This section shows how to search a set of 12 films that contain sulfur for an electron affinity of 4.48 eV, within 0.10 eV. The electron affinity of each candidate is calculated in turn with PBE in CP2K 2026.2. Before these calculations were made, the structures were relaxed with PBEsol.

We start from earlier calculations, which provide the band gap of each candidate. The following table summarizes them.

```
candidate        crystal structure                    film  band gap (eV)
AlAgS2(11-20)                 P3m1                   8.7 Å            1.5
Ge5Te3S2(010)                   Cm                   8.0 Å            0.8
Ge3Te2S(010)                    Cm                   4.0 Å            0.8
CsTlP2S6(100)                 Imm2                  10.6 Å            1.6
Sn3TeSe3S2(110)                  –  8 Å, Te at the surface            0.4
Zr2SO3(100)                      –  10 Å, S at the surface            1.4
Pb3TeSeS(11-20)               P3m1                   4.3 Å            1.5
Na3PS3O(001)                     –  14 Å, O at the surface            2.3
Na2S(001)                     Pnma                  12.5 Å            1.9
AlAuS3(010)                     Cc                  11.3 Å            0.7
SnS2(001)                    Fd-3m                  10.4 Å            0.9
NaYSO(11-20)                  P3m1                   4.2 Å            2.7
```

Among films that contain sulfur, a larger band gap has mostly gone together with a smaller electron affinity in earlier results. This helps us decide which candidate to try next.

1. A first calculation is made for CsTlP2S6(100). The result is 3.96 eV.
2. This is too low, so we next choose a crystal with a smaller band gap: Zr2SO3(100), whose band gap is 1.4 eV. It gives 5.26 eV.
3. The result lies above the target. We therefore turn to AlAgS2(11-20), which has a larger band gap of 1.5 eV, and obtain 4.44 eV.

This is the crystal we were looking for, and the search ends here after three runs.